In this part I wanted to find out which of 12 films with (11-20) faces that contain phosphorus has an electron affinity of 3.65 eV, within 0.04 eV. I calculated the electron affinity for one candidate at a time with HSE06@PBE in GPAW. Before these calculations, I had relaxed the crystal structures with PBEsol.

Earlier calculations give the band gap for every candidate. I list them below.

```
candidate            crystal structure                    film  band gap (eV)
Al2AsP(11-20)                      R3m                   3.9 Å            2.9
Al3AsP2(11-20)                    P3m1                   9.8 Å            1.6
GaInP2(11-20)                      R3m                   6.0 Å            1.1
Al2GaAsP2(11-20)                  P3m1                   7.8 Å            1.9
MgCd2AsP(11-20)                   P3m1                   4.2 Å            1.5
Al4Ga2Sb3P3(11-20)                   –   9 Å, P at the surface            1.2
K2Be2AsP(11-20)                  P-6m2                   7.6 Å            2.3
AlGa2AsP2(11-20)                  P3m1                   3.9 Å            2.6
Al2Ga4SbAsP4(11-20)                  –  8 Å, As at the surface            1.6
Al2GaInP4(11-20)                  P3m1                   9.8 Å            2.2
AlGaInP3(11-20)                   P3m1                   7.9 Å            2.0
AlGaSbP(11-20)                     R3m                   8.2 Å            1.4
```

Earlier results for films with (11-20) faces that contain phosphorus show that those with a larger band gap mostly have a smaller electron affinity. I used this to guide my choice.

I started with MgCd2AsP(11-20), which gave 3.74 eV. Because the result was too high, I looked for a larger band gap and chose Al3AsP2(11-20) at 1.6 eV. I got 4.44 eV. Against my expectation, Al3AsP2(11-20) moved the result away from the target. So other things besides the band gap must play a role, and I carried on. Since the result was above the target, I moved to a larger band gap and tried K2Be2AsP(11-20) (2.3 eV), which gave 1.83 eV. The straight line through the two most recent results meets the target at a band gap of about 1.8 eV. The nearest candidate still left was Al2GaAsP2(11-20) (1.9 eV), which gave 4.02 eV. A straight line through the last two results puts the target at a band gap of about 2.0 eV. Of the candidates left, AlGaInP3(11-20) (2.0 eV) comes nearest, and it gave 3.88 eV. The value was too high. I therefore picked Al2GaInP4(11-20), with a larger band gap of 2.2 eV, and got 3.67 eV. This crystal matches the target of 3.65 eV within the tolerance, which ended my search.